# Which of the crystals of space group Fm-3m that contain fluorine reaches a chosen formation energy

We look among 11 crystals of space group Fm-3m that contain fluorine for one whose formation energy equals -3.3859 eV/atom to within 0.0500 eV/atom. Each candidate in turn receives an r2SCAN calculation in VASP 6.6.1.

The starting point is the mean nearest-neighbour distance of each candidate, which earlier calculations supply as follows.

```
candidate  mean nearest-neighbour distance (Å)
HfCoF6                                   1.991
NaBiF6                                   2.037
Rb2KInF6                                 2.349
K2SiF6                                   1.956
K2CaMgF6                                 2.194
K2PbIF6                                  2.457
KIn2MoF6                                 2.322
HfTiF6                                   2.008
Cs2KAgF6                                 2.365
Cs2PdF6                                  2.207
K2SnF6                                   2.197
```

For crystals of space group Fm-3m that contain fluorine, previous results indicate that mean nearest-neighbour distance and formation energy mostly rise together, so that a larger mean nearest-neighbour distance points to a higher formation energy. This serves as a guide in the search.

A first calculation, for Cs2KAgF6, returns -2.3218 eV/atom.

Too high a value calls for a smaller mean nearest-neighbour distance. With 2.037 Å, NaBiF6 fits, and its calculation yields -2.3240 eV/atom.

We are above the target and move to K2SiF6, whose mean nearest-neighbour distance of 1.956 Å is smaller. This gives -3.4147 eV/atom.

With this crystal the search reaches its goal. It takes three runs in all.